Here there are 17 crystals of space group I4/mmm, and the goal is the one whose shear modulus comes to 29.14 GPa, within 5.00 GPa. Each candidate is calculated separately with PET-OMat-S, using UPET. The earlier calculations give us the mean nearest-neighbour distance of every candidate, as the table shows:

| candidate | mean nearest-neighbour distance (Å) |
|---|---|
| CoNi3 | 2.476 |
| Al2CoCu | 2.490 |
| HgPb4Se5 | 3.006 |
| Cu2Pb | 2.673 |
| Nb3V2N5 | 2.131 |
| Ti2TaNbCo12 | 2.533 |
| Co2NiAg | 2.563 |
| BaCu2S2 | 2.579 |
| CaGe2 | 2.880 |
| MnFeNi2 | 2.516 |
| ThNi2Si2 | 2.501 |
| ZrHf2TiN4 | 2.226 |
| Li2GeN2 | 1.856 |
| ScFe5Sn2C2 | 2.128 |
| TaW2N3 | 2.135 |
| Al2Fe | 2.484 |
| Fe2CoCu | 2.493 |

So, going by earlier results for crystals of space group I4/mmm, a larger mean nearest-neighbour distance mostly means a lower shear modulus, and that is how the candidate is chosen.

The first candidate is Co2NiAg, with a shear modulus of 51.18 GPa. The value lies above the target. A crystal with a larger mean nearest-neighbour distance should help, so Cu2Pb (2.673 Å) is next, giving 13.02 GPa. Following a straight line through the last two results lands at a mean nearest-neighbour distance near 2.627 Å. BaCu2S2, at 2.579 Å, is the nearest remaining match, and it gives 32.08 GPa. This is the one we wanted, and the search ends after three runs.